For AlInAsP (Pmm2), the aim is to find the pressure at which the lattice parameter c comes to 5.7421 Å within 0.0060 Å. Calculations with PET-OMAD-S, carried out in UPET 0.3.1, settle the matter. At our disposal are runs at the settings 0, 0.5, 1 and 2 GPa and at no others, and it is within this set that the answer has to be found.

The search opens with a run at 0 GPa, which gives 5.7893 Å. It is known that pressure usually shortens the lattice parameters. With the current value too high, this fixes the side on which the search must continue, and the run with 0.5 GPa returned 5.7747 Å.

Taking the last two results as lying on a straight line gives an estimate of about 1.62 GPa for the target. The closest setting available is 2 GPa, where the calculation gives 5.7319 Å. The results at 0.5 GPa and 2 GPa enclose the target, and the run at 1 GPa, between these settings, gives 5.7604 Å. The search therefore stops here. The target value 5.7421 Å lies between the results for the adjacent settings 1 GPa and 2 GPa, but both miss it by more than the tolerance allows. The better of the two is 2 GPa, with 5.7319 Å, while a straight line through both results meets the target at approximately 1.64 GPa.